Calculations with PBEsol in ABINIT 10.8.3 were made, one candidate at a time, to find which of 9 crystals that contain zinc reached a mean nearest-neighbour distance of 2.375 Å, within 0.020 Å. The following table lists the known mean atomic mass of each candidate.

```
candidate   structure  mean atomic mass (u)
ZnCd5Te6         P3m1                   116
Sc4ZnCdO8       F-43m                    35
MgZn2S3           R3m                    42
ZnCd5Se6         P3m1                    92
Ca2ZnMoO6        I4/m                    34
MgZn3Se2S2       P3m1                    55
Zn2HgTeS2        P3m1                    87
HgZnTe2          P3m1                   130
ZnCd5S6          P3m1                    68
```

For crystals that contain zinc, a higher mean atomic mass had mostly coincided with a larger mean nearest-neighbour distance in earlier results, so candidates were selected with this in mind.

1. The search began with ZnCd5Te6, which gave 2.765 Å.
2. To bring the value down, the search moved to a lower mean atomic mass: ZnCd5S6, with 68 u, gave 2.470 Å.
3. A straight line through the last two results gave about 53 u for the mean atomic mass at the target. The candidate left closest to this was MgZn3Se2S2, at 55 u, and it gave 2.376 Å.

This crystal met the target within the tolerance, which concluded the search after three runs.